The task: find, among 11 films that contain gallium, a crystal whose surface energy is 0.86 J/m², within 0.02 J/m². Each candidate gets its own SevenNet-0+D3(BJ) calculation in SevenNet. The table lists the mean nearest-neighbour distance of every candidate, taken from earlier calculations.

| candidate | crystal structure | film | mean nearest-neighbour distance (Å) |
|---|---|---|---|
| AlGa3Sb2As2(11-20) | P3m1 | 10.5 Å | 2.4999 |
| GaIn4P5(11-20) | R3m | 8.3 Å | 2.4678 |
| Ga5As3P2(11-20) | R3m | 5.9 Å | 2.3807 |
| AlGaO3(010) | Cc | 8.4 Å | 1.7348 |
| GaIn4Sb3As2(010) | Cm | 4.4 Å | 2.6462 |
| AlGa4As5(11-20) | R3m | 6.0 Å | 2.4281 |
| Al2GaAsP2(010) | Imm2 | 5.9 Å | 2.3460 |
| AlGaIn2O6(11-20) | R-3 | 5.3 Å | 1.9242 |
| Ga2In3Sb5(100) | C2 | 15.1 Å | 2.7596 |
| GaSb(110) | zinc blende | 8.6 Å | 2.6330 |
| GaCuSe2(110) | I-42d | 5.9 Å | 2.3750 |

For films that contain gallium, earlier results link a larger mean nearest-neighbour distance to a lower surface energy in most cases. We let this steer the search. We start with AlGaIn2O6(11-20), whose surface energy comes out at 0.99 J/m². Since the value lies above the target, we move to a larger mean nearest-neighbour distance and take Al2GaAsP2(010), at 2.3460 Å. It yields 1.00 J/m². Against the rule of thumb, Al2GaAsP2(010) leaves us further from the target, which shows the limits of the mean nearest-neighbour distance as a guide. We need a lower value, so we choose AlGa3Sb2As2(11-20), with a larger mean nearest-neighbour distance of 2.4999 Å. Its result is 0.62 J/m². Joining the last two results with a straight line, we expect the target near a mean nearest-neighbour distance of 2.4027 Å. The nearest candidate left is Ga5As3P2(11-20), with 2.3807 Å. It yields 0.87 J/m². So this is the crystal we want. The search takes four runs in total.